**A search of crystals that contain indium for a chosen band gap**

The aim is to identify, among 15 crystals that contain indium, a crystal with a band gap of 1.346 eV within 0.070 eV, calculating the band gap of one candidate after another with LDA in Quantum ESPRESSO. Structural relaxation was done separately, with PBEsol, prior to the calculations reported here.

The candidates are listed below together with their known mean atomic mass.

| candidate | structure | mean atomic mass (u) |
|---|---|---|
| Al2Ga2InN5 | Cm | 37.83 |
| ScInN2 | R-3m | 46.95 |
| NbInO2 | R-3m | 59.93 |
| LiInC | P6_3/mmc | 44.59 |
| Y4Sc3InN8 | P2/m | 44.84 |
| In5Ni6Cu | Pmm2 | 82.48 |
| Al2In3P4N | R3m | 53.63 |
| GaInO3 | Cm | 46.51 |
| InGeSbTe4 | I-4m2 | 117.09 |
| In2GeSnO6 | R3 | 51.70 |
| Ga4InSb3P2 | R3m | 82.09 |
| YSc2In2N5 | R3m | 47.85 |
| Sc3InN4 | P4/mmm | 38.21 |
| AlGaIn4As5P | Cm | 80.13 |
| ScAlIn4N6 | P3m1 | 51.27 |

Within crystals that contain indium, previous results suggest that a higher mean atomic mass usually comes with a smaller band gap, so the mean atomic mass serves as a guide. Starting with InGeSbTe4, the calculation gives 0.000 eV. The value is too low, which points to a lower mean atomic mass. The next choice, AlGaIn4As5P at 80.13 u, yields 0.000 eV. To bring the result up, a crystal with a lower mean atomic mass is needed, and Al2Ga2InN5, with a mean atomic mass of 37.83 u, gives 1.681 eV. Following a straight line through the last two results, the target should lie at a mean atomic mass of about 46.26 u. The nearest candidate still available is GaInO3, with 46.51 u, and it gives 1.386 eV. The result lies within the allowed deviation from the target, and this crystal ends the search.